I want to find, among 11 crystals of space group I-42m, one with an effective electron mass of 0.445 mₑ, within 0.030 mₑ. I compute the candidates one after another with PBE in CP2K.

The table below lists the band gap of each candidate, taken from earlier calculations.

| candidate | band gap (eV) |
|---|---|
| Zr3HfO8 | 4.119 |
| Zr3HfS8 | 0.948 |
| Ba6SiGeO10 | 2.980 |
| HfCu2HgS4 | 0.512 |
| LaYGa2O6 | 3.424 |
| MgZn3Se4 | 1.377 |
| CsLuSn2O6 | 0.308 |
| KLaTi2O6 | 1.830 |
| ZrHf3O8 | 4.501 |
| Li3PTe4 | 0.832 |
| Zr2TiSnO8 | 1.871 |

For crystals of space group I-42m, earlier results show the band gap and the effective electron mass mostly rising together: a larger band gap, a larger effective electron mass. I choose the candidates with this in mind.

For the first candidate, ZrHf3O8, the result is 0.911 mₑ. With the result above the target, I go to a smaller band gap and calculate Zr2TiSnO8 (1.871 eV). It gives 0.682 mₑ. The last value is too high. I continue with Li3PTe4, whose band gap of 0.832 eV is smaller, and get 0.594 mₑ. Too high. The next candidate has a smaller band gap: CsLuSn2O6 (0.308 eV). The result is 0.151 mₑ. From a straight line through the previous two points, I expect the target at a band gap of roughly 0.656 eV. I calculate HfCu2HgS4 (0.512 eV), the nearest one left, and obtain 0.441 mₑ. With this crystal the target is met, and I end the search after five runs.